**Band gap of ZrGeO4 (I4_1/a) and the pressure required for a given value**

Calculations with LDA in GPAW 26.7.0 are carried out at several values of the pressure until the band gap of ZrGeO4 (I4_1/a) lies within 0.01 eV of 4.05 eV. Runs can be performed only at 0, 5, 10 and 15 GPa.

A first run at 0 GPa gives 3.95 eV. The search began at the end of the range. That first value was too low. So the remaining settings all lie on one side. Next comes 5 GPa, which gives 4.05 eV. That result lies within the tolerance, and the search is complete.